Here 15 crystals that contain indium are searched for a band gap of 3.08 eV, within 0.05 eV. HSE06+D3(BJ) runs in VASP take them one after another. Before these calculations, all structures had been relaxed with r2SCAN+D3(BJ).

Known in advance, the mean atomic mass of each candidate is listed below:

| candidate | mean atomic mass (u) |
|---|---|
| In2SeS (R3m) | 85.2 |
| InS (P6_3/mmc) | 73.4 |
| InH2N (P3m1) | 32.7 |
| AlIn7S8 (Cm) | 68.0 |
| InBi3Se6 (R3m) | 121.6 |
| InS (R3m) | 73.4 |
| In5BiS9 (Cm) | 71.4 |
| InBi3S6 (R3m) | 93.4 |
| In2Se3 (R-3m) | 93.3 |
| InS (R-3m) | 73.4 |
| InSe (P-6m2) | 96.9 |
| InTe (R3m) | 121.2 |
| In5BiTe9 (Cm) | 128.8 |
| InBAsN (Amm2) | 53.6 |
| In2Se3 (P-3m1) | 93.3 |

Among crystals that contain indium, those with a higher mean atomic mass mostly have a smaller band gap, according to earlier results. The choice follows that.

To begin, In5BiTe9 was calculated. It gives 0.55 eV. Too low. A crystal with a lower mean atomic mass comes next: InH2N, at 32.7 u. It gives 3.11 eV. Done in two runs: this crystal is the one that was looked for.